We search for the strain along [001] under uniaxial stress that sets the uniaxial stress of MgNi3C (Pm-3m) to 3.91 GPa within 0.40 GPa. Each run uses MACE-MPA-0 in MACE. Calculations are available only at -1.6, -0.8, +0.8 and +1.6 %.

We start at +0.8 %. This gives 2.02 GPa. The current result is too low. It is known that more stretching needs more tensile stress. This points to +1.6 %, which yields 3.88 GPa. This agrees with the target within the tolerance, and the search ends.